**A target bulk modulus among crystals of space group Imm2 that contain carbon**

The search covers 11 crystals of space group Imm2 that contain carbon, looking for a bulk modulus of 133.8 GPa give or take 8.0 GPa. Each candidate is calculated in turn, with MACE-MPA-0 in MACE. From earlier calculations, the candidates have the following values of formation energy.

| candidate | formation energy (eV/atom) |
|---|---|
| VSi4C5 | -0.11 |
| Si6GeSn2C7 | 0.33 |
| TaSi4C5 | -0.07 |
| TiMo3CN | -0.38 |
| Si4Ge4PbC | 0.27 |
| NbSi4C5 | -0.08 |
| Si3GeC2 | 0.13 |
| Cd2MoC2 | 0.90 |
| Ti2Mo2CN3 | -0.82 |
| Si4SnPbC4 | 0.18 |
| Hf2Ti3C2N3 | -1.47 |

For crystals of space group Imm2 that contain carbon, earlier results link a higher formation energy with a lower bulk modulus in most cases. That trend steers the choice of candidate. First candidate: Si3GeC2. It gives 153.8 GPa. Too high. The next candidate should have a higher formation energy, so Si6GeSn2C7 (0.33 eV/atom) is tried. It gives 135.6 GPa. This is the crystal that was looked for, so the search ends here.